Search among crystals that contain calcium for a given band gap

Goal: find one of 8 crystals that contain calcium with a band gap of 1.6 eV, within 0.1 eV. Candidates are calculated one by one with G0W0@PBE in ABINIT 10.8.3. Structure relaxation was done with LDA prior to the calculations listed here.

The table lists the mean atomic mass of each candidate. These values are already known.

\begin{tabular}{lrr}
\hline
candidate & structure & mean atomic mass (u) \\
\hline
CaTiO3 & P4mm & 27 \\
CaZnO2 & P3m1 & 34 \\
BaCa2Bi2 & P-3m1 & 127 \\
CaF2 & fluorite & 26 \\
CaLiBi & half-Heusler & 85 \\
CaO & rock salt & 28 \\
CaSnO3 & R3m & 41 \\
CsCaH3 & cubic perovskite & 35 \\
\hline
\end{tabular}

The search relies on a rule for crystals that contain calcium. From earlier results, those with a higher mean atomic mass mostly show a smaller band gap. The first candidate is CaO. Its band gap comes out as 5.9 eV. Above the target, so we move to a higher mean atomic mass. CaLiBi has 85 u and gives 2.2 eV. Too high. We pick a candidate with a higher mean atomic mass, BaCa2Bi2 (127 u). The result is 1.6 eV. This crystal is the match. The search took three runs.